# On the share of Se replaced by Te required for a chosen volume per atom in CdSe (zinc blende)

For CdSe (zinc blende), we seek the share of Se replaced by Te that yields a volume per atom of 32.98 Å³ to within 0.40 Å³, by means of bond-order calculations in LAMMPS. The settings considered here are limited to 0, 25, 50, 75 and 100 %.

The search begins at 75 %, where the value is 32.31 Å³. The value so far is below the target. To establish the direction of change, a second run is made at 50 %, returning 30.63 Å³. As the last step went the wrong way, a run on the other side, at 100 %, is made. This yields 34.09 Å³. Neither of the neighbouring settings 75 % and 100 % reproduces 32.98 Å³ within the tolerance, although their results lie on either side of it. The closest value, 32.31 Å³, is that of 75 %. A linear estimate between the two places the target at about 84 %.